The minimum direct gap of Si4SnC5 (R3m) depends on the biaxial strain in the (11-20) plane. The setting at which it reaches 1.92 eV, within 0.05 eV, is located here by calculations with PBEsol in VASP 6.6.1. It should be understood that results can be obtained solely at 0, +1.2, +2.4 and +3.6 %.

The initial run is made at 0 %. It gives 2.37 eV. The next run uses +1.2 % and gives 2.30 eV. It was chosen because the first run, at a setting at one end of the range, had given a value that was too high, which left only settings on one side. Since the last result approached the target without reaching it, the setting is moved further on, to +2.4 %, yielding 2.10 eV. A linear estimate from the last two results places the target near +3.5 %. The run is therefore made at +3.6 %, the closest setting available, and yields 1.83 eV. No available setting meets the tolerance. The results for +2.4 % and +3.6 %, which are neighbours, enclose the target of 1.92 eV, and linear interpolation between them places it at about +3.2 %. The nearest result is that of +3.6 %, namely 1.83 eV.